The aim of this search is to find the pressure at which the Fermi velocity of Hf2SiC (R-3m) reaches 6.21 ×10⁵ m/s, within 0.03 ×10⁵ m/s. Each setting is checked by a calculation with r2SCAN in VASP. These calculations start from structures relaxed in a preceding step with PBE. The available settings are 0, 2, 4 and 8 GPa, and runs at any other setting are not possible.

A first calculation at 8 GPa yields 6.76 ×10⁵ m/s. With the starting setting at the edge of what is available and its result above the target, the search can only proceed in one direction. It moves to 4 GPa, where the calculation returns 6.51 ×10⁵ m/s. From the last two points, a linear estimate places the target at roughly -0.8 GPa. The run at 0 GPa, the closest setting on offer, returns 6.21 ×10⁵ m/s. The result is within the tolerance, so the workflow accepts it and stops the search.